We wanted to find the biaxial strain in the (100) plane at which the in-plane stress of Mg2AlCuSe4 (I-42m) came to 0.850 GPa, within 0.200 GPa, and answered this with PET-OMAD-S calculations in UPET 0.3.1. Calculations were limited to the settings -3, -1.5, +1.5 and +3 %.

A first run was made at +3 %. It gave 1.558 GPa. Given a value that was too high, and given that more stretching needs more tensile stress, the search moved to -1.5 %. The calculation returned -0.869 GPa. The linear estimate from the last two runs was about +1.7 %. The closest setting available was +1.5 %, and it gave 0.821 GPa. The result was close enough to 0.850 GPa, within the tolerance, and the search stopped here.